For GaAs (zinc blende), the aim is to find the biaxial strain in the (110) plane at which the in-plane stress comes to 2.6 GPa, within 0.3 GPa, using PBE+D3 calculations in SIESTA 5.4.2. Within this work, runs are possible at -2, -1, +1 and +2 % and at no other settings.

A first run is made at -2 % and gives -2.9 GPa. It is known that more stretching needs more tensile stress. With the present value too low, the next run therefore uses +1 %, which yields 1.4 GPa. The last two runs, joined by a straight line, place the target at about +1.8 %. At +2 %, the nearest setting to that, the result is 2.6 GPa. This is within the tolerance, so the search ends here.